The task is to find the biaxial strain in the (001) plane at which Cr2Mo5 (Fmmm) has a volume per atom of 14.458 Å³, give or take 0.020 Å³. We use PBEsol in SIESTA and try one setting after another. Only -1, 0, +1 and +2 % are available as settings for the runs, and any answer must be chosen from among them.

We begin with a first run at 0 %, which gives 14.314 Å³.

Because the current value is too low, we need to push it the other way. Here a basic physical fact helps: stretching a crystal usually gives it more volume. Following it, we choose +2 % and obtain 14.599 Å³.

The last two runs define a straight line that crosses the target at around +1.0 %. At +1 %, the closest setting to that, the result is 14.459 Å³.

This is close enough to 14.458 Å³ to count as a match, so no further runs are needed. In total we made three runs.